Locating a given minimum direct gap among films with (100) faces

The aim was to find which of 9 films with (100) faces had a minimum direct gap of 1.5 eV, within 0.1 eV. The minimum direct gap was calculated with PBEsol in VASP 6.6.1 for one candidate at a time.

Values of the mean nearest-neighbour distance for each candidate were available from earlier calculations and are listed in the following table.

| candidate | crystal structure | film | mean nearest-neighbour distance (Å) |
|---|---|---|---|
| Al2Ga2AsP2Cl3(100) | – | 10 Å, As at the surface | 2.3588 |
| ZnCd2SeS2(100) | I-4m2 | 6.1 Å | 2.4193 |
| ZrO2(100) | P4_2/nmc | 5.4 Å | 2.0655 |
| AlGaInBiSb4(100) | I-4 | 6.4 Å | 2.7034 |
| CdCu2GeSe4(100) | I-42m | 8.6 Å | 2.3455 |
| Ga3InO6(100) | – | 12 Å, In at the surface | 1.8795 |
| BAsO4(100) | I-4 | 9.0 Å | 1.5111 |
| SiO2(100) | rutile | 10.5 Å | 1.7429 |
| AlGa2InO6(100) | – | 12 Å, In at the surface | 1.8663 |

The choice of candidates was guided by earlier results for films with (100) faces, in which the minimum direct gap was mostly smaller where the mean nearest-neighbour distance was larger.

The first candidate was ZrO2(100), whose minimum direct gap came out as 2.6 eV.

The value lay above the target, so the search moved to a larger mean nearest-neighbour distance. For ZnCd2SeS2(100), with 2.4193 Å, the calculation gave 1.5 eV.

This result identified the crystal that had been sought, after two runs.